Searching crystals of three elements for a target minimum direct gap

The aim is to find, among 10 crystals of three elements, a crystal whose minimum direct gap is 2.2 eV within 0.2 eV. We use WC in ABINIT and calculate one candidate at a time.

For each candidate the formation energy is already known from earlier calculations:

| candidate | formation energy (eV/atom) |
|---|---|
| TiSnO3 (cubic perovskite) | −2.29 |
| CdZnS2 (P3m1) | −0.70 |
| Ca2MgO3 (P-3m1) | −2.90 |
| RbMgF3 (cubic perovskite) | −3.26 |
| Ba2MgO3 (P-3m1) | −2.36 |
| TiIrAs (half-Heusler) | −0.83 |
| TiSnO3 (P4mm) | −2.36 |
| CsMgF3 (cubic perovskite) | −3.20 |
| VFeSb (half-Heusler) | −0.27 |
| NbFeSb (half-Heusler) | −0.41 |

The choice is guided by a trend seen in earlier results for crystals of three elements: a higher formation energy mostly means a smaller minimum direct gap.

1. Our first choice is NbFeSb, with a result of 1.2 eV.
2. We need a higher value, so we choose TiIrAs with its lower formation energy of −0.83 eV/atom. It gives 0.8 eV.
3. The rule of thumb fails for TiIrAs, whose result lies further from the target. So the formation energy is only part of the story, and we go on. Since the value is too low, we move to TiSnO3 (cubic perovskite), which has a lower formation energy (−2.29 eV/atom). The result is 1.1 eV.
4. The result is below the target. Next is Ca2MgO3, with a lower formation energy of −2.90 eV/atom, which gives 4.4 eV.
5. Since the value is too high, we move to Ba2MgO3, which has a higher formation energy (−2.36 eV/atom). The result is 2.3 eV.

This is the crystal we were after, which ends the search after five runs.